Searching among crystals that contain lithium for a given transverse speed of sound

The question addressed here is which of 13 crystals that contain lithium has a transverse speed of sound of 3.430 km/s, within 0.090 km/s. The transverse speed of sound is calculated with PET-MAD-S 1.6 in UPET for one candidate at a time.

The table below gives the mean nearest-neighbour distance of the candidates, taken from earlier calculations.

| candidate | mean nearest-neighbour distance (Å) |
|---|---|
| Li2InPb (I4/mmm) | 2.9702 |
| Li2NbVO6 (R3) | 1.8374 |
| LiPb (P4/mmm) | 3.0701 |
| LiNbP2 (R-3m) | 2.5597 |
| Li2S3 (Cmc2_1) | 2.2599 |
| Ca2Li2AsP (Pmm2) | 2.6494 |
| Li4AsH (I4_1/a) | 1.9948 |
| SrLi4Se2Cl2 (P4/mmm) | 2.5872 |
| RbLi2Au3 (P-3m1) | 2.7677 |
| LiSb (P4/mmm) | 3.1046 |
| LiInS2 (P3m1) | 2.4085 |
| LiPbH3 (cubic perovskite) | 2.0320 |
| LiTa2InN4 (I-4m2) | 2.1737 |

The choice of candidates is guided by earlier results for crystals that contain lithium, in which the transverse speed of sound is mostly lower where the mean nearest-neighbour distance is larger.

Starting with Li2InPb, the calculation gives a transverse speed of sound of 1.486 km/s.

The result is too low, so a candidate with a smaller mean nearest-neighbour distance is needed, and Li4AsH, at 1.9948 Å, gives 2.824 km/s.

The result lies below the target, so the next candidate should have a smaller mean nearest-neighbour distance. This is Li2NbVO6, whose mean nearest-neighbour distance is 1.8374 Å, and it yields 3.421 km/s.

This is accordingly the crystal that the search set out to find.